The task is to find the pressure at which TiIr3 (Cu3Au type) has a volume per atom of 13.96 Å³, give or take 0.02 Å³. We use HISS in the unnamed code and try one setting after another. Only 0, 2, 4, 6 and 8 GPa are available as settings for the runs, and any answer must be chosen from among them.

We begin with a first run at 8 GPa, which gives 13.66 Å³.

Because the current value is too low, we need to push it the other way. Here a basic physical fact helps: pressure lowers the volume per atom. Following it, we choose 6 GPa and obtain 13.73 Å³.

If we draw a straight line through the two most recent results, it meets the target near −0.6 GPa. We therefore run at 0 GPa, the closest available setting, and get 13.96 Å³.

That result is close enough to the target, 13.96 Å³, and the search ends after three runs.